### Crystals that contain silver: selection by volume per atom

Among 12 crystals that contain silver, a crystal is sought whose volume per atom is 18.1 Å³, within 0.6 Å³. Each candidate is calculated in turn with PBEsol, using VASP.

Each candidate's mean atomic mass is known beforehand and given in the table.

```
candidate        structure  mean atomic mass (u)
CuAgB2H8              P3m1                    17
Na2AgSn              F-43m                    68
Ag2HgSnTe2S2          Fmm2                   107
TlNiAgF4              I4mm                    64
CdAg2SnSe2S2            P1                    84
CoCu3Ag               Imm2                    71
AlGaAg2Te4             I-4                   103
Li2AgBi            Heusler                    83
ZnAg2Sn            Heusler                   100
CaGaAgSb2             P3m1                    92
ZnAgN         half-Heusler                    62
InAgPI                 R3m                    95
```

For crystals that contain silver, previous results indicate that the volume per atom is mostly larger where the mean atomic mass is higher. Candidates are chosen accordingly.

For the first candidate, CdAg2SnSe2S2, the volume per atom is found to be 25.3 Å³. This is too high, so a crystal with a lower mean atomic mass is taken next: ZnAgN, whose mean atomic mass is 62 u. It gives 13.1 Å³. A linear estimate places the target at a mean atomic mass of about 71 u. Among the remaining candidates, CoCu3Ag is nearest with 71 u, and its result is 12.3 Å³. Contrary to expectation, the result for CoCu3Ag moved away from the target. This shows that the mean atomic mass alone is not decisive. The search proceeds. Since the result is too low, Li2AgBi is chosen next for its higher mean atomic mass of 83 u. The result is 18.0 Å³. This matches the target of 18.1 Å³ within the tolerance, so the search is complete.